This search looks for the biaxial strain in the (100) plane at which NiPtSiGe (P2_1/m) reaches a volume per atom of 14.489 Å³, within 0.010 Å³. I ran the calculations with PBE in VASP. My runs are restricted to a fixed set of settings, namely -2.25, -1.5, -0.75 and 0 %.

Starting point: 0 %, result 14.588 Å³. At this point the result is too high. I know that stretching a crystal usually gives it more volume, so the next setting to try is -0.75 %. It gave 14.493 Å³. The result lies within the tolerance of the target, so no further runs are needed.